Which of the crystals of space group P-1 has the wanted volume per atom

Among 9 crystals of space group P-1, we look for a volume per atom of 8.013 Å³ within 0.800 Å³. Candidates are run one after another, with PBE in the unnamed plane-wave code.

We already have the mean atomic mass for each crystal, listed below.

| candidate | mean atomic mass (u) |
|---|---|
| B2C | 11.2 |
| CaB6 | 15.0 |
| In | 114.8 |
| YAuC2N2 | 56.3 |
| WSe2 | 113.9 |
| Se | 79.0 |
| Hg3H2 | 120.8 |
| YPtC2N2 | 56.0 |
| C2N | 12.7 |

For crystals of space group P-1, those with a higher mean atomic mass mostly have a larger volume per atom. We use this to choose the next candidate.

The search begins with In. The result is 27.447 Å³.

The value is above the target. We move to a lower mean atomic mass and try CaB6 (15.0 u), which gives 12.799 Å³.

This is too high, so we pick a crystal with a lower mean atomic mass: B2C, at 11.2 u. It gives 7.623 Å³.

This crystal is the one we were looking for.